Among 11 crystals of two elements, one with a band gap of 8.375 eV within 0.100 eV is sought. Each candidate is calculated separately using PBE0@PBE in GPAW 26.7.0. Structural relaxation had been carried out beforehand with PBEsol. Known values of mean atomic mass for each candidate are given in the table.

| candidate | structure | mean atomic mass (u) |
|---|---|---|
| Zr3N4 | I-43d | 47.10 |
| K3Sb | P6_3/mmc | 59.76 |
| CdS | rock salt | 72.23 |
| SiO2 | I-42d | 20.03 |
| GaP | wurtzite | 50.35 |
| AuCl | I4_1/amd | 116.21 |
| AlP | zinc blende | 28.98 |
| GaN | wurtzite | 41.87 |
| SiGe | C2/m | 50.36 |
| Nb2O5 | Pmm2 | 37.97 |
| BeS | zinc blende | 20.54 |

For crystals of two elements, earlier results indicate that the band gap is mostly smaller when the mean atomic mass is higher. This rule guided the next choice. The first candidate is GaP, with a band gap of 2.830 eV. Because the result is too low, SiO2 is calculated next, as its mean atomic mass of 20.03 u is lower. It gives 8.391 eV. This crystal is therefore the one that was looked for.